The aim was to find the biaxial strain in the (100) plane at which the volume per atom of Pt4Si3Ge (Pm) reached 15.73 Å³, within 0.01 Å³. This was determined by calculations with SevenNet-l3i5 in SevenNet. Calculations could be carried out only at -3.6, -2.4, -1.2 and 0 %.

Starting at -3.6 %, the calculation returned 15.59 Å³.
The result up to this point was too low. Because stretching a crystal usually gives it more volume, the setting was changed to -1.2 %. This gave 15.73 Å³.
This lay within the tolerance, and no further settings were tried.